Calculations with revTPSS in VASP 6.6.1 were run on one candidate at a time to find which of 9 crystals that contain tin had a density of states near the Fermi level of 0.531 states/eV per atom, within 0.020 states/eV per atom. Structural relaxation had been done earlier with rev-vdW-DF2, and those structures were used as input.

The candidates and their known mean atomic mass were as follows.

```
candidate,structure,mean atomic mass (u)
Cd4SnTe4S,R3m,111
HfCu2SnO4,Cm,61
ReSnTe4,P-6m2,136
TiMoSnTe6,Cm,114
TaSnTe4,P-6m2,135
Si3GeSn2C4,R3m,44
WSnTe4,P-6m2,135
ReSnSe4,P2/m,103
MoSnSe4,P2/m,88
```

Among crystals that contain tin, a higher mean atomic mass had mostly gone with a higher density of states near the Fermi level in earlier results, and the choice was guided by this. For the first candidate, Si3GeSn2C4, the calculated density of states near the Fermi level was 0.179 states/eV per atom. Being too low, the value called for a crystal with a higher mean atomic mass. ReSnSe4, at 103 u, was chosen and gave 0.535 states/eV per atom. This crystal was within the tolerance of the target, and the search ended after two runs.